The task is to find which of 9 crystals that contain platinum has a net spin moment per atom of 1.4 μB, within 0.1 μB. The net spin moment per atom is calculated for one candidate at a time, with LDA in VASP.

For each candidate, the mean nearest-neighbour distance is known from previous calculations. The table collects these values.

| candidate | mean nearest-neighbour distance (Å) |
|---|---|
| ErCu4Pt (F-43m) | 2.56 |
| FePt3 (P4/mmm) | 2.70 |
| Fe3Co4Ni4Pt (Pmm2) | 2.44 |
| Fe3Co4Pd4Pt (Pmm2) | 2.56 |
| Fe3Co4Pt (I4/mmm) | 2.40 |
| Ni2Pt (I4/mmm) | 2.46 |
| FeNiPt2 (P4/mmm) | 2.61 |
| CoPt (R-3m) | 2.60 |
| CoPt6Si (P4/mmm) | 2.71 |

Earlier results cover crystals that contain platinum. In them, a smaller net spin moment per atom usually accompanies a larger mean nearest-neighbour distance. That trend guides which candidate comes next.

A first calculation for Ni2Pt gives 0.5 μB. That is too low. The next candidate has a smaller mean nearest-neighbour distance. It is Fe3Co4Pt, with a mean nearest-neighbour distance of 2.40 Å. It gives 1.8 μB. Linear estimate: the target lies at a mean nearest-neighbour distance of about 2.42 Å. Among those left, Fe3Co4Ni4Pt is closest, with 2.44 Å. It gives 1.4 μB. This crystal is the one sought. The search ends.